### Which of the crystals of space group I4/mmm has the wanted Young's modulus

There are 8 crystals of space group I4/mmm to choose from. We want one whose Young's modulus is 178.53 GPa, within 7.00 GPa, and we calculate one candidate at a time with MACE-MPA-0 in MACE. The mean nearest-neighbour distance of each candidate has been calculated before. These results are collected below.

| candidate | mean nearest-neighbour distance (Å) |
|---|---|
| MgCd2N2 | 2.147 |
| Cs5Sr2As3 | 3.558 |
| Sr4Ti2TaNbO12 | 2.141 |
| Nb4VN5 | 2.139 |
| Fe5Ni4 | 2.512 |
| Al8CoCu2Ru | 2.467 |
| Mn5Fe3 | 2.464 |
| Ce2CuS4 | 2.517 |

In earlier results for crystals of space group I4/mmm, crystals with a larger mean nearest-neighbour distance mostly show a lower Young's modulus. The choice of candidate follows this trend.

The first candidate is MgCd2N2, which gives 62.85 GPa. Too low. To bring the value up, we move to a smaller mean nearest-neighbour distance. The next candidate is Nb4VN5 with 2.139 Å, and it gives 240.14 GPa. The value is above the target. We therefore choose Sr4Ti2TaNbO12, which has a larger mean nearest-neighbour distance of 2.141 Å, and obtain 229.44 GPa. In all, three runs were made, and none produced the crystal we were after. The rule that steered the search, read together with these results, places the wanted mean nearest-neighbour distance between 2.141 Å and 2.147 Å. No untried candidate has a value there. The closest was Sr4Ti2TaNbO12, at 229.44 GPa.